The task is to find, among 15 crystals of space group P-6m2, one with a maximum zone-centre phonon frequency without LO shift of 466.33 cm⁻¹, within 20.00 cm⁻¹. Candidates are calculated one after another with PBE+D3(BJ) in VASP 6.6.1. For each candidate, the mean nearest-neighbour distance is available from earlier calculations:

| candidate | mean nearest-neighbour distance (Å) |
|---|---|
| InTe | 2.825 |
| B2PN | 1.681 |
| Ga2SeS | 2.406 |
| LuNbSe4 | 2.695 |
| Ga2TeSe | 2.512 |
| AlGa5N6 | 1.850 |
| Ga2TeS | 2.472 |
| In2SeS | 2.598 |
| ReTeS | 2.554 |
| TaWSe2S2 | 2.501 |
| WMo3Se8 | 2.530 |
| ScNbTe4 | 2.853 |
| HfMoS4 | 2.474 |
| WMoO4 | 2.044 |
| AlPN2 | 1.814 |

The choice is guided by earlier results for crystals of space group P-6m2, in which a larger mean nearest-neighbour distance mostly goes with a lower maximum zone-centre phonon frequency without LO shift.

1. Starting with LuNbSe4, we obtain 265.43 cm⁻¹.
2. The value is too low. Ga2TeS, whose mean nearest-neighbour distance is smaller at 2.472 Å, comes next and gives 307.88 cm⁻¹.
3. The result lies below the target, so we pick Ga2SeS, whose mean nearest-neighbour distance of 2.406 Å is smaller. Its result is 340.74 cm⁻¹.
4. Since the result is below the target, the next candidate should have a smaller mean nearest-neighbour distance. We choose WMoO4 (2.044 Å), which gives 718.97 cm⁻¹.

After four runs, we stop the search without having found the crystal we were looking for. The rule we followed, together with the values obtained so far, places the wanted mean nearest-neighbour distance between 2.044 Å and 2.406 Å. No candidate left on the list lies in that interval. The nearest value we obtained was 340.74 cm⁻¹, for Ga2SeS.